**Zn4TeS3 (Amm2): share of Zn replaced by Mg required for a given volume per atom**

Problem: at which share of Zn replaced by Mg does the volume per atom of Zn4TeS3 (Amm2) reach 24.1 Å³, within 0.2 Å³? Calculations with MACE-MPA-0 in MACE answer this. The calculations are restricted to the settings 0, 25, 50, 75 and 100 %.

The first run, at 100 %, gives 25.9 Å³. The first run, made at the end of the available range, gave too high a value. This leaves the settings on one side only. Of these, 75 % is next, and it yields 24.9 Å³. A line through the last two points meets the target at about 55 %. The run at 50 %, the nearest setting, yields 24.1 Å³. This meets the target 24.1 Å³ within the tolerance. The search ends, having taken three runs.